Goal: a bulk modulus of 203 GPa, within 10 GPa, among 14 crystals of two elements. Method r2SCAN+SOC, program unnamed, one crystal per run. Known values of mean nearest-neighbour distance from previous calculations, per candidate:

| candidate | mean nearest-neighbour distance (Å) |
|---|---|
| CuAg (Pmmn) | 2.6568 |
| WO3 (ReO3 type) | 1.8974 |
| TaZn2 (cubic Laves) | 2.6315 |
| RuSi (CsCl type) | 2.5228 |
| Si4Sn (C2/m) | 2.3928 |
| HfMo2 (cubic Laves) | 2.8204 |
| MoO3 (ReO3 type) | 1.8947 |
| CdTe (wurtzite) | 2.8393 |
| Al2Mo (P6/mmm) | 2.5862 |
| SnSe (rock salt) | 3.0065 |
| TaC (rock salt) | 2.2302 |
| NbC (rock salt) | 2.2408 |
| SnS (rock salt) | 2.9022 |
| HfW2 (cubic Laves) | 2.8356 |

Previous results for crystals of two elements: larger mean nearest-neighbour distance, mostly lower bulk modulus. Used to order the candidates.

RuSi first. Result 282 GPa. Above target, so larger mean nearest-neighbour distance next: HfMo2, mean nearest-neighbour distance 2.8204 Å, gives 208 GPa. HfMo2 reaches 208 GPa, which meets the target. Two runs in total.